Here is how I found the thickness of a film with (110) faces at which CdTe (zinc blende) has a minimum direct gap of 1.159 eV, to within 0.020 eV. All runs were done with PBE in GPAW. Bear in mind that the calculations can be set up at 7, 9.4, 11.7 and 14 Å and at no other settings.

I started at 11.7 Å and got 1.240 eV. Since the result was too high and one point alone gives no direction, I added a run at 14 Å, which came out at 1.152 eV. Since this lies within the tolerance, the search was complete after two runs.